**Screening crystals that contain bromine for a target elastic constant C12**

We seek a crystal with an elastic constant C12 of 25.79 GPa, within 0.60 GPa, among 8 crystals that contain bromine. Each candidate is calculated in turn with PBE, using GPAW. For each candidate, earlier calculations provide the formation energy. They are summarised below.

| candidate | formation energy (eV/atom) |
|---|---|
| Cs2InAgBr6 (Fm-3m) | -1.255 |
| Rb2IBr (P4/mmm) | -1.680 |
| KInBr2 (P-3m1) | -1.268 |
| CuAgBr2 (R3m) | -0.356 |
| NaAgBrCl (R3m) | -1.077 |
| Sc2PBrCl2 (P4/mmm) | -1.512 |
| CsLiBr2 (P4/nmm) | -1.764 |
| Cu4Br3Cl (Pm-3m) | -0.165 |

Earlier work on crystals that contain bromine links the formation energy to the elastic constant C12. Where the formation energy is higher, the elastic constant C12 is mostly higher as well. This guides the selection. For the first candidate, Sc2PBrCl2, the elastic constant C12 is 22.58 GPa. This result is too low. A crystal with a higher formation energy is taken next. This is KInBr2, with a formation energy of -1.268 eV/atom, and it gives 11.76 GPa. The rule of thumb fails for KInBr2, whose result lies further from the target. Other factors besides the formation energy must play a role. The search proceeds. Since the result is too low, a candidate with a higher formation energy is chosen. CuAgBr2 has a formation energy of -0.356 eV/atom and gives 25.48 GPa. This crystal meets the target of 25.79 GPa within the tolerance. Three runs were needed in total.